This search looks for the pressure that gives SiGe (zinc blende) a lattice parameter a of 5.47 Å, within 0.01 Å. All runs use r2SCAN in the unnamed plane-wave code. The choice is limited to 0, 2, 4 and 6 GPa. Runs at other settings are not possible.

At 0 GPa, the first calculation gives 5.55 Å. The value so far is too high. It is known that pressure usually shortens the lattice parameters. So the next setting is 2 GPa. It gives 5.50 Å. A straight line through the last two runs reaches the target at about 3.2 GPa. The nearest available setting is 4 GPa. It gives 5.47 Å. This lies within the tolerance. The search ends.